**Finding the biaxial strain in the (100) plane that gives SiGe (Amm2) a chosen density**

The biaxial strain in the (100) plane is varied until the density of SiGe (Amm2), calculated with PET-MAD-S 1.6 in UPET, lies within 0.010 g/cm³ of 3.972 g/cm³. The choice is limited to -1.2, 0, +1.2 and +2.4 %, since runs are possible only there.

The search starts at 0 %, which gives 3.909 g/cm³.

So far the result is too low, and stretching a crystal usually lowers its density. The search therefore continues with −1.2 %, giving 3.973 g/cm³.

That is close enough to 3.972 g/cm³. The search needed two runs in all.